A search among point defects in crystals that contain tantalum for a crystal with a given change in volume per atom

Aim of this experiment: find, among 11 point defects in crystals that contain tantalum, one with a change in volume per atom of -1.037 % (tolerance 0.100 %). Method: PBE+D3(BJ) in GPAW, one candidate after the other.

The following table gives, for each candidate, the distance to the site's neighbours as found in earlier calculations.

```
candidate   crystal structure                      defect  mean distance to neighbours (Å)
TaWS4                   P-6m2  Cl-doped, cell of 24 atoms                           2.5376
TaMoSeS3                 P3m1  Re-doped, cell of 24 atoms                           2.4034
Ta2PdSe2S4                 Cm                      25% Hf                           2.6342
TaW2MoS8                 Pmm2  Bi-doped, cell of 24 atoms                           2.6455
TaMo3Se3S5                 Pm                      10% Cl                           2.4896
TaMoS4                  P-6m2                      25% As                           2.7819
TaSnSe4                 P-3m1                      25% Nb                           2.6263
Ta2Se                  P4/nmm  Te-doped, cell of 24 atoms                           2.8686
TaTeSe                    R3m                      25% Bi                           2.9185
TaTeS                   P-6m2                       25% N                           2.0910
TaMoSe3S                 P3m1                     8.33% P                           2.4647
```

For point defects in crystals that contain tantalum, earlier results indicate that the change in volume per atom is mostly larger when the distance to the site's neighbours is larger. The next candidate is chosen with this in mind.

The first candidate is TaMoS4 with 25% As. Its change in volume per atom comes out as -0.147 %. The result is above the target. We therefore choose a candidate with a smaller distance to the site's neighbours, namely Bi-doped TaW2MoS8 (2.6455 Å), and obtain 5.792 %. Contrary to the rule of thumb, Bi-doped TaW2MoS8 took us further from the target. The distance to the site's neighbours evidently does not decide everything, and the search goes on. Since we are above the target, we move to a smaller distance to the site's neighbours. TaTeS with 25% N, at 2.0910 Å, gives -5.423 %. A straight line through the last two results puts the target at a distance to the site's neighbours of about 2.3079 Å. Of the remaining candidates, Re-doped TaMoSeS3 (2.4034 Å) comes nearest. It gives -1.155 %. Linear estimate from the last two points: a distance to the site's neighbours of about 2.4120 Å. The closest remaining candidate is TaMoSe3S with 8.33% P, at 2.4647 Å, and it yields -1.079 %. This value matches the target of -1.037 %, so the crystal is the one sought, and we stop here.